## Finding a crystal with a set defect formation energy among nitrogen vacancies

Goal: find among 13 nitrogen vacancies a crystal whose defect formation energy is 3.4 eV, within 0.2 eV. Each candidate was calculated separately with r2SCAN in VASP 6.6.1. The outward shift of the neighbours of each candidate was already known from earlier calculations and is listed below.

| candidate | crystal structure | defect | mean outward shift of neighbours (Å) |
|---|---|---|---|
| ZrTi2N3 | I4/mmm | N vacancy (next to 2 Ti and 4 Zr), cell of 29 atoms | 0.0 |
| YScAlN3 | Cm | N vacancy (next to 3 Al, 2 Sc and 1 Y), cell of 23 atoms | 0.1 |
| Hf8N5 | P-4m2 | N vacancy (site 4 of 4), cell of 25 atoms | 0.0 |
| ScGaN2 | Imma | N vacancy (next to 3 Ga and 3 Sc), cell of 31 atoms | 0.0 |
| AlGaB4N6 | Cm | N vacancy (site 4 of 6), cell of 35 atoms | 0.2 |
| TaW2CN2 | P3m1 | N vacancy (next to 3 Ta and 3 W), cell of 23 atoms | 0.0 |
| Sc3AlN4 | P2/m | N vacancy (site 5 of 6), cell of 31 atoms | 0.1 |
| Cu3N | ReO3 type | N vacancy, cell of 31 atoms | -0.1 |
| W2MoN3 | P-6m2 | N vacancy (next to 6 W), cell of 23 atoms | 0.0 |
| Zr3N4 | I-43d | N vacancy, cell of 27 atoms | 0.0 |
| Zr2TaC2N | I4/mmm | N vacancy, cell of 29 atoms | 0.1 |
| Y3Sc2AlN6 | P3m1 | N vacancy (site 5 of 6), cell of 35 atoms | 0.1 |
| Sc5InN6 | P-3m1 | N vacancy (site 1 of 3), cell of 47 atoms | 0.1 |

We used a trend from earlier results for nitrogen vacancies: those with a larger outward shift of the neighbours mostly have a higher defect formation energy. First calculated was the N vacancy in Y3Sc2AlN6, with a defect formation energy of 3.9 eV. Since the result was too high, we chose the N vacancy in ZrTi2N3, with a smaller outward shift of the neighbours (0.0 Å). Its result was 3.4 eV. The result was within the tolerance, and the search ended with this crystal.